# Finding the pressure that gives TiWO5 (Pm) the wanted lattice parameter b

This entry searches for the pressure at which the lattice parameter b of TiWO5 (Pm) is 3.67 Å, allowing 0.01 Å. r2SCAN calculations in VASP supply the values. For reference, the settings that can be run are 0, 2.5, 5 and 7.5 GPa. Values in between cannot be computed directly.

Starting at 0 GPa, the calculation gives 3.71 Å. The value so far is too high. Since pressure usually shortens the lattice parameters, the next run moves to 5 GPa, which gives 3.69 Å.

The value changed the right way but not enough, so I go on to 7.5 GPa, which gives 3.67 Å. That meets the target: at 7.5 GPa the value is 3.67 Å, close enough to 3.67 Å. The search took three runs.